Search over biaxial strain in the (0001) plane for Ga3Ni2 (P-3m1). Target basal-plane Drude plasma energy: 5.965 eV within 0.009 eV. Each run is a PBEsol calculation in VASP. The available settings are -1, 0, +1 and +2 %. No others can be run.

Starting point: 0 %. Result: 5.937 eV. The value lies below the target. A second run at −1 % should show the direction. It gives 5.959 eV. The target was 5.965 eV. This result is within the tolerance. No further runs are needed.